Sought: the biaxial strain in the (001) plane at which MgSc2S4 (spinel) has a mean nearest-neighbour distance of 2.453 Å, within 0.002 Å. Calculated with PBEsol in VASP. Runs are possible only at the following settings: -3, -1.5, 0, +1.5 and +3 %.

At +1.5 % the result is 2.480 Å.

So far the result is too high, and because stretching a crystal usually moves its atoms apart, the search moves to −1.5 %: 2.464 Å.

A straight line through the last two runs reaches the target at about −3.6 %. The nearest available setting, −3 %, gives 2.454 Å.

The result is within the tolerance, and the search stops.